Finding a match for a specified bulk modulus among crystals of space group R3m that contain germanium

We searched among 13 crystals of space group R3m that contain germanium for one with a bulk modulus of 73.42 GPa, within 5.00 GPa, calculating the bulk modulus with PET-OMat-S in UPET for one candidate at a time. Earlier calculations provide the mean nearest-neighbour distance for each candidate, and these values are collected in the following table.

```
candidate    mean nearest-neighbour distance (Å)
Al2Ga2PdGe                                2.5633
LiFe6SiGe3                                2.4397
LiFe3Co3Ge4                               2.4213
GePbTeS                                   2.8469
Si4Ge5Pb                                  2.4551
Si8GeC                                    2.2294
LiFe6Si3Ge                                2.4070
SiGe4SnN8                                 1.9165
Si3Ge2Sn5                                 2.5943
Ge7Sn3                                    2.5758
HfGe2Sn                                   2.6706
Ti4NiPt3Ge4                               2.5292
MgGeSeS                                   2.6755
```

Earlier results for crystals of space group R3m that contain germanium show that those with a larger mean nearest-neighbour distance mostly have a lower bulk modulus, and this trend guided the choice among the candidates.

The first candidate, Ti4NiPt3Ge4, gives a bulk modulus of 147.92 GPa.

The value exceeds the target, and we therefore selected GePbTeS, whose mean nearest-neighbour distance of 2.8469 Å is larger. Its calculation gives 30.01 GPa.

Going by a linear estimate through the last two results, the target lies at a mean nearest-neighbour distance near 2.7299 Å. Among the remaining crystals, MgGeSeS is closest with 2.6755 Å, and it gives 54.68 GPa.

A straight line through the last two results puts the target at a mean nearest-neighbour distance of about 2.5453 Å. Of those left, Al2Ga2PdGe comes nearest (2.5633 Å), and it gives 70.61 GPa.

This candidate is accordingly the crystal in question, which brought the search to an end.